# Matching a set minimum direct gap within crystals with the cubic perovskite structure

This entry identifies which of 11 crystals with the cubic perovskite structure has a minimum direct gap of 2.5 eV, within 0.2 eV. It calculates the minimum direct gap for one candidate at a time with LDA in SIESTA 5.4.2. The following table gives the formation energy of each candidate from earlier calculations.

```
candidate  formation energy (eV/atom)
BaSiO3                          −3.07
NaMgF3                          −3.61
KZnF3                           −2.92
PbTiO3                          −2.76
SrZrO3                          −3.83
SiPbO3                          −2.25
SrSiO3                          −3.31
HfPbO3                          −2.95
KMgF3                           −3.78
SrSnO3                          −2.57
RbMgF3                          −3.77
```

The search relies on a trend from earlier results for crystals with the cubic perovskite structure: where the formation energy is higher, the minimum direct gap is mostly smaller.

The first result, for SrSiO3, is 3.9 eV. That is too high, so the next candidate has a higher formation energy: HfPbO3, with a formation energy of −2.95 eV/atom. It gives 2.4 eV. This crystal meets the target of 2.5 eV, so no further candidate follows.